For GaIn3O6 (R3), the aim is a strain normal to the plane of -1.1 % within 0.2 %, reached by varying the biaxial strain in the (11-20) plane. The runs use PBEsol in the unnamed plane-wave code. Calculations are available only at the settings -2.4, -1.2, +1.2 and +2.4 %.

The search begins at -1.2 %, where the result is 1.1 %. It is known that a crystal that is stretched in a plane usually gets thinner across it. As the result so far is too high, the search moves to +2.4 %, where the value is -2.2 %. A straight line through the last two runs reaches the target at about +1.2 %. The nearest available setting is +1.2 %, which gives -1.1 %. This satisfies the tolerance, which concludes the search.